Finding the biaxial strain in the (001) plane that gives InWO4 (Cmmm) a chosen volume per atom

The aim is a volume per atom of 12.606 Å³ for InWO4 (Cmmm), within 0.020 Å³, and the setting to vary is the biaxial strain in the (001) plane. Each run is an MS-PBEl calculation in VASP. Keep in mind that the only settings I am able to compute are 0, +1, +2 and +3 %.

My first calculation is at 0 %. It gives 12.342 Å³.

Since the value is too low and stretching a crystal usually gives it more volume, I shift to +1 %. The result there is 12.474 Å³.

A straight line through the last two runs reaches the target at about +2.0 %. The nearest setting available is +2 %, which gives 12.615 Å³.

The result lies within the tolerance of the target, so I am done after three runs.